### The share of Nb replaced by V that gives NbB2 (P6/mmm) a chosen volume per atom

The task is to find the share of Nb replaced by V that brings the volume per atom of NbB2 (P6/mmm) to 7.849 Å³, within 0.070 Å³. Each run uses PBE in ABINIT. Runs are possible at 0, 33.3, 66.7 and 100 % only.

A first run at 0 % returns 9.285 Å³. The first result, from a setting at the end of the range, lies above the target. The remaining settings all lie on one side, and the search picks 33.3 % from them. This run returns 8.873 Å³. Continuing the same way, the search tries 66.7 %, which yields 8.393 Å³. The step went the right way and stopped short, so the run at 100 %, further along, follows and gives 7.837 Å³. This result is close enough to 7.849 Å³, and the search ends after four runs.